The aim here is to find the biaxial strain in the (001) plane at which LaNbO4 (I4_1/a) attains a minimum direct gap of 4.25 eV, to within 0.01 eV. The minimum direct gap is computed with PBE in VASP. It should be kept in mind that the calculations were restricted to -0.75, 0, +0.75 and +1.5 %.

The first run, at 0 %, gives 4.22 eV.

The value is too low, but with only one point the direction is unclear. A run at +0.75 % gives 4.19 eV.

Fitting a straight line to the last two results gives an estimate of about -0.75 %. The nearest available choice is -0.75 %, where the calculation returns 4.26 eV.

With the result now inside the tolerance, the search ends. It required three runs in all.

The runs discussed so far are gathered below, arranged in the sequence in which they were performed.

```
strain (%)	minimum direct gap (eV)
0	4.22
0.75	4.19
-0.75	4.26
```